Finding the share of Ge replaced by Sn at which Fe2SiGe (P-6m2) reaches a given mean nearest-neighbour distance

Consider Fe2SiGe (P-6m2). Calculations with PET-OMat-S in UPET are used to find the share of Ge replaced by Sn at which its mean nearest-neighbour distance equals 2.438 Å, to within 0.001 Å. Runs are available only at 0, 33.3, 66.7 and 100 %, and no intermediate settings may be used.

A first calculation at 0 % yields 2.409 Å. The first run sat at the very edge of the available settings, and its value came out too low. That leaves only one direction in which to move, so the next run uses 66.7 %. The result is 2.419 Å. The value moved the right way, though not far enough. A run further on, at 100 %, gives 2.438 Å. Since this is close enough to the target of 2.438 Å, no further runs are needed.